We require a crystal, from 11 crystals of space group P-4m2 that contain carbon, whose volume per atom is 24.11 Å³ (tolerance 0.40 Å³). Each candidate is calculated in turn with GPAW at the PBE level.

Known values of mean atomic mass for the candidates are as follows.

```
candidate  mean atomic mass (u)
Si2GeC                       35
SnC3                         39
LuZnTlC2                     94
SiC3                         16
TiWC2                        64
SiGeC6                       22
ScInCdC2                     59
NbSiC2                       36
YZnTlC2                      77
TaSiC2                       58
GeSnPbC                     103
```

Earlier results for crystals of space group P-4m2 that contain carbon show that those with a higher mean atomic mass mostly have a larger volume per atom. This guides the choice of candidates.

First candidate: SiGeC6, giving a volume per atom of 8.42 Å³. This is below the target, so a crystal with a higher mean atomic mass was chosen next: GeSnPbC, whose mean atomic mass is 103 u. It gives 24.02 Å³. That matches the target of 24.11 Å³, so this is the crystal being looked for.